A target band gap among crystals of 5 elements

The question was which of 12 crystals of 5 elements reaches a band gap of 2.683 eV within 0.200 eV, and we answered it by calculating one candidate at a time with PBEsol in VASP.

The table below lists the formation energy of each candidate, as known from earlier calculations.

| candidate | structure | formation energy (eV/atom) |
|---|---|---|
| La2MnCoSiGe | Pmm2 | −0.59 |
| Sr4ZrHfSn2O12 | I4/m | −2.90 |
| KMg2BO3F2 | R32 | −2.80 |
| Al3Ga2InP2N4 | Cm | −0.51 |
| Al3Ga3Sb2As3P | Cm | −0.29 |
| Cs2K3NaTeO2 | P-4m2 | −1.02 |
| SrLaTiAlO6 | F-43m | −3.36 |
| NaLi3VInO6 | P1 | −2.07 |
| CsKAgSbCl6 | P4/nmm | −1.30 |
| CaLiSiHO4 | P2_1 | −2.58 |
| Cr3Ag2TeSe5S | P31m | −0.32 |
| Sr2Ca2AsPBr2 | I4/mmm | −1.53 |

Among crystals of 5 elements, a higher formation energy has mostly gone with a smaller band gap in earlier results, and this guides which candidate to try.

For Al3Ga3Sb2As3P, the first candidate, the band gap is 0.800 eV. Too low, so a lower formation energy was needed next. CsKAgSbCl6, with a formation energy of −1.30 eV/atom, yields 1.132 eV. The value is below the target, and the next candidate therefore has a lower formation energy. For NaLi3VInO6, with −2.07 eV/atom, the result is 2.725 eV. The result falls within the tolerance, so this is the crystal the search was looking for.